Finding the thickness of a film with (110) faces that gives GaP (zinc blende) the ionisation energy we want

Our goal here is an ionisation energy of 5.43 eV for GaP (zinc blende), within 0.01 eV. We vary the thickness of a film with (110) faces and calculate each setting with WC in GPAW. We don't relax the structures in these runs. That step uses PBE, a different method, and happens first. Here the calculations cover 5.8, 7.8, 9.7 and 11.7 Å and no other settings.

At 11.7 Å, our first calculation gives 5.32 eV. Starting at an end of the range, we get a value that is too low. That leaves one direction to search in. 9.7 Å comes next and gives 5.33 eV. The value moves toward the target without reaching it. We step further to 7.8 Å and get 5.37 eV. Good direction, too short a step. We go further, to 5.8 Å, and get 5.43 eV. We now hit 5.43 eV within the tolerance, which finishes the search after four runs.